Which of the crystals that contain magnesium has the wanted linear thermal expansion coefficient at 300 K

A linear thermal expansion coefficient at 300 K of 5.56 ×10⁻⁶/K, to within 0.70 ×10⁻⁶/K, is wanted from among 14 crystals that contain magnesium. The linear thermal expansion coefficient at 300 K is worked out in VASP with LDA, one crystal at a time. The Debye temperature of every candidate is already known from earlier calculations. The values are these.

| candidate | structure | elastic Debye temperature (K) |
|---|---|---|
| MgO | zinc blende | 598.89 |
| LiMgN | half-Heusler | 924.14 |
| MgZnTe2 | P-4m2 | 201.29 |
| Mg2Si | antifluorite | 574.42 |
| MgHg | CsCl type | 159.69 |
| MgPtSb | half-Heusler | 250.00 |
| MgTl | CsCl type | 101.11 |
| MgTiB4 | Pmmm | 1171.74 |
| Mg4SiGe | P4/mmm | 495.26 |
| Mg8Si3Ge | Pm-3m | 527.20 |
| MgB2 | P6/mmm | 1078.04 |
| MgAg | CsCl type | 297.71 |
| Mg8SiGe3 | Pm-3m | 467.76 |
| MgNiSb | half-Heusler | 363.24 |

Earlier results for crystals that contain magnesium show that those with a higher Debye temperature mostly have a smaller linear thermal expansion coefficient at 300 K. This guides the choice here, though the rule is drawn from crystals that contain magnesium only.

For MgAg, the first candidate, the linear thermal expansion coefficient at 300 K is 19.19 ×10⁻⁶/K. Above the target, so the search moves to a higher Debye temperature. LiMgN, with 924.14 K, gives 12.06 ×10⁻⁶/K. Too high. The next candidate should have a higher Debye temperature, so MgTiB4 (1171.74 K) is tried. It gives 6.01 ×10⁻⁶/K. That result meets the target of 5.56 ×10⁻⁶/K, and the search stops after three runs.